Among 9 crystals that contain manganese, the one with a degree of spin polarisation near the Fermi level of 57.45 %, within 4.00 %, is sought. The degree of spin polarisation near the Fermi level is calculated with vdW-DF-C09 in SIESTA for one candidate at a time.

The mean nearest-neighbour distance of each candidate, known from earlier calculations, is listed below.

```
candidate  structure  mean nearest-neighbour distance (Å)
NbMnO4         I-4m2                                 1.98
Cs2MnTlF6      Fm-3m                                 2.26
MnTe       NiAs type                                 2.80
BaMnIrAs2      I-4m2                                 2.64
MnAlCu2      Heusler                                 2.53
Mn4N           Pm-3m                                 2.00
MnSnS3           R3m                                 2.46
MnFeBi2O6        R-3                                 2.03
TiMnRh2      Heusler                                 2.63
```

Candidates are selected using a trend found in earlier results for crystals that contain manganese: those with a larger mean nearest-neighbour distance mostly have a lower degree of spin polarisation near the Fermi level.

The first candidate is TiMnRh2, for which a degree of spin polarisation near the Fermi level of 18.17 % is obtained.

This result is below the target, so a crystal with a smaller mean nearest-neighbour distance is taken next: Cs2MnTlF6, whose mean nearest-neighbour distance is 2.26 Å. It gives 100.00 %.

From the last two results, a linear estimate points to a mean nearest-neighbour distance of roughly 2.45 Å. Among those left, MnSnS3 is closest with 2.46 Å. It returns 57.76 %.

The search ends here, since this crystal reaches the target of 57.45 % within the tolerance after three runs.